**Identifying a crystal with a set elastic constant C11 among crystals that contain iodine**

Among 10 crystals that contain iodine, we search for one with an elastic constant C11 of 30.9 GPa within 1.0 GPa. Candidates are computed one by one using SevenNet-l3i5+D3(BJ) in SevenNet 0.13.0.

For each candidate, the mean nearest-neighbour distance from earlier calculations is shown below.

| candidate | structure | mean nearest-neighbour distance (Å) |
|---|---|---|
| RbLiIBr | R3m | 3.038 |
| Sr2I3Br | P3m1 | 3.201 |
| RbNaHI | P4mm | 2.688 |
| Cs2SI3Br3 | R3m | 2.924 |
| Zn2PI | R3m | 2.412 |
| RbNaI2O8 | R-3m | 1.940 |
| Cs2HfI3Cl3 | R3m | 2.913 |
| Cs2PbI3Cl3 | R3m | 2.999 |
| K2CdI2F2 | P4/mmm | 2.666 |
| CdPb2I6 | P3m1 | 3.162 |

For crystals that contain iodine, earlier results show that a larger mean nearest-neighbour distance mostly goes with a lower elastic constant C11. This trend guides the choice of the next candidate.

The first candidate, Sr2I3Br, gives an elastic constant C11 of 24.7 GPa.

Since the value is too low, RbLiIBr is tried next, having a smaller mean nearest-neighbour distance of 3.038 Å. It yields 14.9 GPa.

Against expectation, RbLiIBr moves the result away from the target, so more than mean nearest-neighbour distance is at work. The search proceeds. Next is RbNaHI, whose mean nearest-neighbour distance of 2.688 Å is smaller. Its result is 30.3 GPa.

Matching the target of 30.9 GPa, this crystal is the one sought, found after three runs.